Finding a given minimum direct gap among crystals of space group P6_3/mmc

The minimum direct gap of 8 crystals of space group P6_3/mmc is calculated one by one with optB88-vdW (VASP) until one reaches 1.7 eV within 0.1 eV. Candidates with their volume per atom, as calculated before:

```
candidate  volume per atom (Å³)
MoS2                     18.295
BN                        9.010
YAlO3                    11.889
MoTe2                    26.214
LaN                      21.471
ScTlS2                   23.199
YN                       17.137
AlCuO2                   10.159
```

Earlier results for crystals of space group P6_3/mmc show that a larger volume per atom mostly goes with a smaller minimum direct gap. This guides the choice of candidates here.

First candidate: BN. Minimum direct gap: 3.6 eV. Above target, so larger volume per atom next: MoS2, volume per atom 18.295 Å³, gives 1.6 eV. This crystal fits. No further candidates checked.